We seek the share of Ru replaced by Os at which Ru4GeSn3 (R3) attains a volume per atom of 16.473 Å³, within 0.020 Å³, using AM05 calculations in VASP. Calculations are, however, available only at 0, 25, 50, 75 and 100 %, so the answer must be drawn from these settings alone.

The first run, at 75 %, gives 16.386 Å³. This is too low, and a single run does not show in which direction to proceed, so a second run is made at 100 %. It gives 16.480 Å³. With 16.480 Å³ at 100 %, the target of 16.473 Å³ is met, after two runs.